The task is to locate the biaxial strain in the (001) plane at which InIr (CsCl type) reaches a Fermi velocity of 3.54 ×10⁵ m/s, with a tolerance of 0.03 ×10⁵ m/s. Calculations were done with PBE in Quantum ESPRESSO. Only the following settings can be checked: 0, +1, +2 and +3 %.

A first calculation at 0 % returns 3.12 ×10⁵ m/s. Run one was made at the end of the range and returned too low a value. That leaves settings on one side only. +2 % comes next and gives 3.61 ×10⁵ m/s. With the target bracketed by 0 % and +2 %, +1 % was chosen next and gives 3.46 ×10⁵ m/s. Since the results for +1 % and +2 % enclose the target of 3.54 ×10⁵ m/s and both lie outside the tolerance, no available setting works. Of the two, +2 % is closer, giving 3.61 ×10⁵ m/s. A straight line between them meets the target near +1.5 %.

For reference, the runs are tabulated here in the sequence in which they were carried out.

\begin{tabular}{lr}
\hline
strain (\%) & mean Fermi velocity (×10⁵ m/s) \\
\hline
0 & 3.12 \\
2 & 3.61 \\
1 & 3.46 \\
\hline
\end{tabular}